### Selecting from films that contain tellurium by electron affinity

Using PBEsol in Quantum ESPRESSO, candidates from 11 films that contain tellurium are calculated one after another until one has an electron affinity of 3.0 eV, within 0.1 eV. Earlier calculations give the following band gap for the candidates.

```
candidate          crystal structure                    film  band gap (eV)
HgCdTe2(11-20)                     –  9 Å, Te at the surface           0.93
HgTe(10-10)                 wurtzite                  16.0 Å           0.16
CaPbTe2(11-20)                     –  9 Å, Te at the surface           1.39
MgTe(10-10)                 wurtzite                   4.0 Å           2.88
ZnCd3Te4(010)                     Cm                   6.8 Å           1.92
CdPbTe2(11-20)                  R-3m                   8.8 Å           0.50
Pb5Te2Se2S(11-20)                R3m                   6.6 Å           0.51
ZnBeHgTe3(010)                    Cm                   6.4 Å           1.48
Pb4Te2SeS(010)                  C2/m                  11.0 Å           0.17
MgZnTe2(11-20)                  P3m1                   8.8 Å           2.25
Sb2Te2Se(010)                   C2/m                   4.2 Å           1.21
```

The choice is guided by earlier results for films that contain tellurium: where the band gap is larger, the electron affinity is mostly smaller.

1. Pb4Te2SeS(010) is run first and yields 4.3 eV.
2. That is too high, so a crystal with a larger band gap is next: MgZnTe2(11-20), at 2.25 eV. It gives 3.4 eV.
3. Too high, so next is MgTe(10-10), with its larger band gap (2.88 eV). It comes out at 3.0 eV.

With this result the search is complete: this crystal meets 3.0 eV.